At which biaxial strain in the (0001) plane does the in-plane stress of NbW3SeS7 (P3m1) reach -2.1 GPa, within 0.4 GPa? This is determined by calculations with r2SCAN+D3(BJ) in GPAW 26.7.0. No settings other than -1.5, -0.75, +0.75 and +1.5 % were considered in the calculations.

At +0.75 %, the first run yields 2.1 GPa.

The next run used -0.75 %, which gave -2.2 GPa. This setting was chosen on the side indicated by physics, since more stretching needs more tensile stress and the preceding value was too high. The deviation from the target is within the tolerance. The search was therefore closed.